In this example we have 12 crystals of space group P3m1 that contain sulfur and want to find one whose minimum direct gap is 2.63 eV, within 0.10 eV. The minimum direct gap is calculated for one candidate at a time, using HSE06 in VASP. The geometry of each crystal was taken from a previous relaxation, which used PBEsol as its method. For each candidate the mean atomic mass is known in advance, as the following table shows.

```
candidate    mean atomic mass (u)
MgZnCd2S4                    55.3
Mg2Zn2SeS3                   44.3
HgPbS2                      118.0
Cd3SeS2                      80.1
Cd4Hg2Se3S3                  98.7
ZnHg3Se2S2                  111.2
MgZn2CdS4                    49.5
MgZn2S3                      41.9
ZnCd3Se2S2                   78.1
BePb2SeS2                    94.4
GeSn2Te2S                    99.6
Cd4Te2SeS                   102.0
```

Earlier results for crystals of space group P3m1 that contain sulfur show that those with a higher mean atomic mass mostly have a smaller minimum direct gap, and we can use this to guide our choice.

A first calculation for ZnHg3Se2S2 gives 0.44 eV.

The result is too low. Following our rule, we turn to MgZnCd2S4, which has a lower mean atomic mass of 55.3 u, and obtain 2.69 eV.

With this result we have found the crystal we were after, and no further calculations are needed. In total, the search for 2.63 eV took two runs.